I want to find which of 11 crystals of space group Amm2 has a mean nearest-neighbour distance of 3.07 Å, within 0.02 Å. I calculate the mean nearest-neighbour distance one candidate at a time with PBEsol in ABINIT.

Each candidate is listed with its mean atomic mass, known beforehand.

<table>
<tr><th>candidate</th><th>mean atomic mass (u)</th></tr>
<tr><td>NaLiTa2O6</td><td>49</td></tr>
<tr><td>Cs2CuAuO4</td><td>74</td></tr>
<tr><td>Y3BiS2O4</td><td>60</td></tr>
<tr><td>Sn2Pb6Te5Se3</td><td>147</td></tr>
<tr><td>WMoSi3Ge</td><td>73</td></tr>
<tr><td>Al4AsP3</td><td>34</td></tr>
<tr><td>BaTiO3</td><td>47</td></tr>
<tr><td>Ba2BiSbCl2O4</td><td>74</td></tr>
<tr><td>K2CuAuO4</td><td>50</td></tr>
<tr><td>Al3GaAsP3</td><td>40</td></tr>
<tr><td>Rb2CuAuO4</td><td>62</td></tr>
</table>

Among crystals of space group Amm2, a higher mean atomic mass has mostly gone with a larger mean nearest-neighbour distance in earlier results, so I let that guide which candidate to try. My first calculation is for BaTiO3. The result is 2.07 Å. That is too low, so I take a crystal with a higher mean atomic mass: Sn2Pb6Te5Se3, with 147 u. It gives 3.08 Å. So this is the one, found after two runs.